## Matching a wanted defect formation energy within cadmium vacancies in crystals that contain sulfur

Using MACE 0.3.16 with MACE-MPA-0+D3(BJ), we calculate the defect formation energy of 11 cadmium vacancies in crystals that contain sulfur one by one until one comes to 2.68 eV, within 0.03 eV.

Earlier calculations already provide the maximum shift of a host atom for every candidate, listed here.

| candidate | crystal structure | defect | max. shift of a host atom (Å) |
|---|---|---|---|
| Cd6TeS5 | P3m1 | Cd vacancy (site 3 of 6), cell of 35 atoms | 0.29 |
| Cd3Se2S | Cm | Cd vacancy (site 4 of 6), cell of 35 atoms | 0.31 |
| Zn3Cd3TeSe3S2 | P31m | Cd vacancy, cell of 35 atoms | 0.42 |
| MnCd4S5 | R3m | Cd vacancy (site 4 of 4), cell of 29 atoms | 0.26 |
| MgCd3Se2S2 | Cmm2 | Cd vacancy (site 2 of 2), cell of 31 atoms | 0.32 |
| ZnCd5Se5S | Pm | Cd vacancy (site 5 of 5), cell of 23 atoms | 0.32 |
| Zn3CdSe2S2 | P3m1 | Cd vacancy, cell of 31 atoms | 0.28 |
| ZnCd3S4 | P3m1 | Cd vacancy (site 1 of 3), cell of 31 atoms | 0.25 |
| Cd3HgSeS3 | P3m1 | Cd vacancy (next to 4 S), cell of 31 atoms | 0.21 |
| Cd4Hg2Se3S3 | Cm | Cd vacancy (site 4 of 4), cell of 23 atoms | 0.33 |
| CdS | rock salt | Cd vacancy, cell of 31 atoms | 0.11 |

For cadmium vacancies in crystals that contain sulfur, earlier results link a larger maximum shift of a host atom to a lower defect formation energy in most cases. Candidates are picked with this in mind. The calculation for the Cd vacancy in Cd6TeS5, the first candidate, yields a defect formation energy of 3.03 eV. Too high. The next choice is the Cd vacancy in Zn3Cd3TeSe3S2, whose maximum shift of a host atom of 0.42 Å is larger, and its result is 2.07 eV. From the last two results, a linear estimate points to a maximum shift of a host atom of roughly 0.34 Å. Among those left, the Cd vacancy in Cd4Hg2Se3S3 is closest with 0.33 Å. It returns 2.66 eV. This crystal falls within the tolerance and is therefore the match. The search took three runs.